The aim is to find which of 13 crystals that contain sulfur has a minimum direct gap of 1.61 eV, within 0.05 eV. The minimum direct gap is calculated with PW91 in GPAW 26.7.0, one candidate at a time. Structural relaxation was done separately, with PBE, before the properties were calculated. For all candidates, the mean atomic mass is available in advance, as shown below.

```
candidate   structure  mean atomic mass (u)
Zn2CdHg3S6       P3m1                  86.4
Ge2SnTe2S          Cm                  91.9
Pb3Se2S          Immm                 135.3
Cu2S            Pn-3m                  53.1
AlGaIn2S6          R3                  51.9
AgReS4       I4_1/amd                  70.4
Zn3SO2         Cmc2_1                  43.4
SnPS3          P2_1/c                  49.2
Ag2S            Pn-3m                  82.6
Na2LiS3          Amm2                  24.8
Na4SeS           Amm2                  33.8
Sb4Te3S3         C2/m                  96.6
Pb2TeS           C2/m                 143.5
```

For crystals that contain sulfur, earlier results show a general trend: where the mean atomic mass is higher, the minimum direct gap is mostly smaller. This trend guides the choice.

Starting with AgReS4, the search obtains a minimum direct gap of 1.30 eV. The result lies below the target, so the search turns to SnPS3, whose mean atomic mass of 49.2 u is lower. Its calculated value is 1.88 eV. A straight line through the last two results places the target at a mean atomic mass of about 59.1 u. Of the remaining candidates, Cu2S comes nearest, with 53.1 u, and it gives 1.62 eV. The search is complete: Cu2S gives 1.62 eV, close enough to 1.61 eV, after three runs.